The lattice parameter a of NbAlO4 (P-4m2) depends on the pressure. We seek the setting that gives 3.3826 Å, within 0.0020 Å, using calculations with MACE-MPA-0 in MACE 0.3.16. Runs may be carried out at 0, 2, 4, 6 and 8 GPa, and at no other settings.

The calculation at 0 GPa, our starting point, gives 3.4077 Å.

As the value found so far is too high and pressure usually shortens the lattice parameters, the search continues with 2 GPa. The result at this setting is 3.3990 Å.

A straight line through the last two runs reaches the target at about 5.8 GPa. The nearest available setting is 6 GPa, which gives 3.3825 Å.

This lies within the tolerance of the target, and the search ends here after three runs.